The aim is to find, among 12 crystals of two elements, one with a density of 6.0 g/cm³, within 0.4 g/cm³. Candidates are calculated one at a time with PBEsol+D3(BJ)+ATM in GPAW.

Known values of mean atomic mass for all candidates are as follows.

| candidate | structure | mean atomic mass (u) |
|---|---|---|
| RuSi | CsCl type | 64.6 |
| NiPt | P4/mmm | 126.9 |
| AlRu | CsCl type | 64.0 |
| BiO | R3m | 112.5 |
| ZnS | zinc blende | 48.7 |
| Nb3In | Pm-3n | 98.4 |
| TiNb | Cmmm | 70.4 |
| Ti3Nb | Cu3Au type | 59.1 |
| TiAl | WC type | 37.4 |
| TiSi | Cmmm | 38.0 |
| HfC | NiAs type | 95.3 |
| Al2Cu | antifluorite | 39.2 |

Earlier results for crystals of two elements show that those with a higher mean atomic mass mostly have a higher density, and this guides the choice.

The search begins with RuSi, which gives 8.8 g/cm³. Since the result is too high, Al2Cu is chosen for its lower mean atomic mass (39.2 u). It gives 4.3 g/cm³. A straight line through the last two results puts the target at a mean atomic mass of about 48.8 u. Of those left, ZnS comes nearest (48.7 u), and it gives 4.3 g/cm³. Too low. Next comes AlRu, whose mean atomic mass is higher at 64.0 u, and it gives 8.2 g/cm³. Drawing a straight line through the last two results points to a mean atomic mass of about 55.4 u. Ti3Nb, with 59.1 u, is nearest among those left and gives 6.0 g/cm³. This matches the target of 6.0 g/cm³ within the tolerance, and after five runs the crystal sought has been found.